# Screening crystals that contain gallium by mean nearest-neighbour distance

This search uses PET-MAD-S 1.6+D3(BJ) in UPET 0.3.1 to calculate the mean nearest-neighbour distance of 12 crystals that contain gallium, one at a time, until one comes to 1.58 Å within 0.02 Å. Already known for all candidates is the mean atomic mass, listed below.

```
candidate      structure  mean atomic mass (u)
AlGaAsP       I2_12_12_1                  50.7
Ga3InP4             P3m1                  56.0
Al2Ga4SbAs4P          C2                  65.4
GaCuO2          P6_3/mmc                  41.3
YGaIn2N4              Cm                  55.5
Sc4AlGa2InN8          Cm                  35.8
AlGa6InN8             Cm                  42.0
GaB7P4N4            Pmm2                  20.3
GaInAg2Se4           I-4                  89.5
GaInP2             P-4m2                  61.6
Ga6As5P             P3m1                  68.7
Ga7InTe3Se5         P3m1                  86.3
```

Previous results for crystals that contain gallium point to a simple pattern. Where the mean atomic mass is higher, the mean nearest-neighbour distance is mostly larger as well, and the search follows that.

First up is Sc4AlGa2InN8, which gives 2.14 Å. That is too high, so a crystal with a lower mean atomic mass is next: GaB7P4N4, whose mean atomic mass is 20.3 u. It gives 1.59 Å. That is a match, which ends the search after two runs.